This search asks which of 11 films with (11-20) faces has an electron affinity of 3.813 eV, within 0.050 eV. We calculate the electron affinity with r2SCAN+D4 in the unnamed plane-wave code, one candidate at a time. The crystal structures come from an earlier relaxation with r2SCAN.

Each candidate already has a band gap from earlier calculations. The table collects these values.

| candidate | crystal structure | film | band gap (eV) |
|---|---|---|---|
| HgZnTe2(11-20) | R3m | 6.7 Å | 1.391 |
| ZnSe(11-20) | wurtzite | 6.1 Å | 2.807 |
| Be4CdSe2S3(11-20) | R3m | 3.6 Å | 3.626 |
| MgS2(11-20) | R-3m | 4.0 Å | 2.090 |
| Al2In2P3N(11-20) | P3m1 | 9.6 Å | 1.124 |
| Cd3SeS2(11-20) | P-3m1 | 7.7 Å | 0.615 |
| ZnHgTeSe(11-20) | P3m1 | 8.5 Å | 1.524 |
| Zn2BeSe2S(11-20) | P3m1 | 7.6 Å | 3.038 |
| GaInBiAs(11-20) | R3m | 13.2 Å | 0.480 |
| GaInAs2(11-20) | R3m | 8.3 Å | 1.366 |
| MgZnSe2(11-20) | P3m1 | 6.2 Å | 3.054 |

For films with (11-20) faces, earlier results link a larger band gap to a smaller electron affinity in most cases, and the choice of the next candidate follows this trend. For Zn2BeSe2S(11-20), the first candidate, the calculation yields 3.110 eV. To raise the value, the next candidate is ZnHgTeSe(11-20), with a smaller band gap of 1.524 eV. It gives 3.960 eV. A linear estimate from the last two results places the target near a band gap of 1.786 eV. The closest remaining candidate is MgS2(11-20), at 2.090 eV, which yields 3.823 eV. This is the crystal the search looks for, so the search stops.